**Candidate selection for a required formation energy among crystals of four elements**

Which of 12 crystals of four elements has a formation energy of −1.656 eV/atom, within 0.100 eV/atom? Candidates are calculated one by one, using LAK in VASP. For each candidate, the volume per atom from previous calculations is tabulated below.

| candidate | structure | volume per atom (Å³) |
|---|---|---|
| Cs2AgSbI6 | Fm-3m | 45.52 |
| Hf2TiSiO8 | I-4m2 | 11.57 |
| YScAl2O6 | P-3m1 | 11.24 |
| TaWSi2Ge2 | Cmmm | 14.98 |
| TiVCN | P4/mmm | 9.52 |
| ZrHf2TiO8 | Pmmm | 12.28 |
| Y6ScInN8 | R-3m | 14.36 |
| MgZnTeSe | Pmm2 | 28.63 |
| Be3CdSeS3 | Amm2 | 18.34 |
| CuCSN | P6_3mc | 17.71 |
| KLaHf2O6 | I-42m | 13.77 |
| AlInSbP | P3m1 | 28.61 |

For crystals of four elements, previous results indicate that the formation energy is mostly higher where the volume per atom is larger. The choice of the next candidate follows this trend.

The first candidate is KLaHf2O6, with a formation energy of −3.669 eV/atom. Next comes AlInSbP, chosen for its larger volume per atom of 28.61 Å³ because the last result was too low, and it yields −0.375 eV/atom. The value exceeds the target. We therefore moved to Be3CdSeS3, whose volume per atom is smaller at 18.34 Å³, and obtained −0.887 eV/atom. Since the value is too high, the search moves to a smaller volume per atom and takes Y6ScInN8 (14.36 Å³), which yields −1.666 eV/atom. The result lies within tolerance of the target of −1.656 eV/atom, so the search closes with this crystal.